## Nitrogen-doped crystals: search for a crystal with the required substitution energy

The task was to find which of 11 nitrogen-doped crystals has a substitution energy of 2.195 eV, within 0.200 eV. The substitution energy was calculated for one candidate at a time with PET-OMat-S+D3(BJ) in UPET.

Previously calculated distances to the site's neighbours of the candidates are listed below.

| candidate | crystal structure | defect | mean distance to neighbours (Å) |
|---|---|---|---|
| Zn2SeS | P6_3mc | N-doped, cell of 32 atoms | 1.98 |
| TiSnS4 | P-3m1 | N-doped, −0.8% biaxial strain in the (0001) plane, cell of 24 atoms | 1.95 |
| PtSnSe2S2 | P3m1 | N-doped, cell of 24 atoms | 2.19 |
| Al2SeS | P-6m2 | N-doped, cell of 32 atoms | 1.87 |
| Al2CS | R3m | N-doped, −3.6% biaxial strain in the (0001) plane, cell of 28 atoms | 1.94 |
| BiSe | P-3m1 | N-doped, cell of 36 atoms | 2.29 |
| SiC | wurtzite | N-doped, cell of 36 atoms | 1.90 |
| SnSeS | P3m1 | N-doped, cell of 36 atoms | 2.20 |
| Mo2TeSe3 | P3m1 | N-doped, −1.5% biaxial strain in the (0001) plane, cell of 24 atoms | 1.99 |
| Zr2TeSO2 | P2_1 | N-doped, cell of 24 atoms | 2.00 |
| Ga4TeSe2S | P3m1 | N-doped, cell of 32 atoms | 1.96 |

The choice was guided by earlier results for nitrogen-doped crystals, among which a larger distance to the site's neighbours mostly went with a higher substitution energy.

A first calculation for N-doped Zn2SeS returned 2.647 eV. The value was above the target. N-doped Al2CS followed, with a smaller distance to the site's neighbours of 1.94 Å, and yielded -2.509 eV. The value was below the target. N-doped Ga4TeSe2S followed, with a larger distance to the site's neighbours of 1.96 Å, and yielded 2.245 eV. The result met the target of 2.195 eV within the tolerance, so this was the crystal being sought.